This search looks for the share of Se replaced by Te that gives Sn4Se3S5 (Pm) a density of 5.191 g/cm³, to within 0.020 g/cm³. Each run is a PBE+D3(BJ) calculation in VASP 6.6.1. The possible settings are 0, 33.3, 66.7 and 100 %. Values between them were not calculated.

At 66.7 %, the first result is 5.317 g/cm³.

This is too high. One run does not show which way to go. A second run is made at 33.3 %. It gives 5.193 g/cm³.

The result lies within the tolerance. No further runs were needed.